### Searching among crystals of space group Cm for a chosen minimum direct gap

Using the unnamed code with PBE, we calculate the minimum direct gap of 12 crystals of space group Cm one at a time, until one reaches 1.321 eV within 0.100 eV. From earlier calculations, the mean nearest-neighbour distance of each candidate is already known. The values are listed below.

| candidate | mean nearest-neighbour distance (Å) |
|---|---|
| HfTiO4 | 1.92 |
| Mg2ZnSi3N6 | 1.79 |
| Ga3As2P | 2.43 |
| LaScTa2S8 | 2.42 |
| MgCd3O4 | 2.11 |
| ZrHfSiGeO8 | 1.88 |
| Al2B3P2N3 | 1.72 |
| AlGaIn2S6 | 2.41 |
| MgCd5S6 | 2.53 |
| ZnCdGe2O4 | 1.97 |
| CaZn4CdO6 | 2.03 |
| Al3In2BN6 | 1.84 |

The choice is guided by what earlier results show for crystals of space group Cm. Within this group, a larger mean nearest-neighbour distance mostly comes with a smaller minimum direct gap. The calculation for ZrHfSiGeO8 comes first and gives 3.812 eV. That lies above the target, so we look for a larger mean nearest-neighbour distance. The choice is MgCd5S6, whose mean nearest-neighbour distance is 2.53 Å, and the result is 1.401 eV. With this, the target of 1.321 eV is met, and the search among the crystals ends.